We want to find the pressure at which the lattice parameter c of LuY2ClO4 (P4/mmm) comes to 8.175 Å, to within 0.030 Å, and use PET-OMAD-S calculations in UPET 0.3.1 for this purpose. It is worth keeping in mind that the runs are limited to a fixed set of settings, namely 0, 3, 6 and 9 GPa.

The first run, at 0 GPa, gives 8.721 Å. As pressure usually shortens the lattice parameters, and the present value is too high, the search moves towards 6 GPa. With this setting we obtain 8.363 Å. A linear estimate based on the last two runs places the target at roughly 9.2 GPa. At 9 GPa, the closest setting we can use, the result is 8.194 Å. This result is close enough to the target of 8.175 Å, and the search stops after three runs.

The table below lists every run described above, in the order in which it was made.

```json
[
  {"pressure (GPa)": 0, "c (Å)": 8.721},
  {"pressure (GPa)": 6, "c (Å)": 8.363},
  {"pressure (GPa)": 9, "c (Å)": 8.194}
]
```